### Finding the share of Pt replaced by Cu that gives Pt (fcc) its target volume per atom

The question for Pt (fcc) is at which share of Pt replaced by Cu its volume per atom reaches 11.38 Å³, within 0.20 Å³. We answer it with PBEsol calculations in VASP. We can run the calculations at 0, 25, 50, 75 and 100 % and at no other settings.

The first run, at 75 %, gives 12.34 Å³. That is too high, and one run does not show which way to move, so the second run goes at 100 %. It gives 11.35 Å³. The search ends here, since this is within the tolerance. Total: two runs.